# Tuning the minimum direct gap of Pb3IF5 (Cmc2_1) by shear strain between [010] and [100]

The question was at which shear strain between [010] and [100] the minimum direct gap of Pb3IF5 (Cmc2_1) reached 3.83 eV, within 0.01 eV. I answered it with calculations using r2SCAN in GPAW. Only the settings 0, +1.2, +2.4 and +3.6 % were available for runs, so I could not check anything in between.

At +2.4 %, the first result was 3.86 eV.

The value was above the target, but a single run gave no direction, so I tried +3.6 % as well. That gave 3.83 eV.

That was within the tolerance of the target, so the search stopped there.